**Tuning the lattice parameter c of Ga2Tl2Se3S (P3m1) through the share of Ga replaced by Al**

The aim of this part of the work was to locate the share of Ga replaced by Al for which the lattice parameter c of Ga2Tl2Se3S (P3m1) equals 16.4794 Å within a tolerance of 0.0060 Å. The calculations were carried out with PBE+D3(BJ) in the unnamed plane-wave code. Since runs are possible only at 0, 33.3, 66.7, 83.3 and 100 %, the answer is restricted to these values.

Starting at 100 %, we obtain 16.5039 Å. With the first run at the edge of the range giving too high a value, the search could continue in one direction only, and the run at 83.3 % then gave 16.4766 Å. This value lies within the tolerance, so the search was complete after two runs. An interpolation between the calculated points places the exact value of 16.4794 Å at approximately 85.0 %.